Using VASP with r2SCAN, a series of runs is made to locate the pressure at which the lattice parameter a of BaCaW2O8 (I-4) matches 5.3941 Å to within 0.0100 Å. Only the settings 0, 5, 10 and 15 GPa are available for these runs.

Run one is made at 0 GPa and gives 5.4791 Å.

It is known that pressure usually shortens the lattice parameters. With the present value too high, the search therefore moves to 5 GPa, which returns 5.3900 Å.

This is within tolerance of the target, so the search ends here.

Interpolation between the results puts the setting for exactly 5.3941 Å at approximately 4.77 GPa.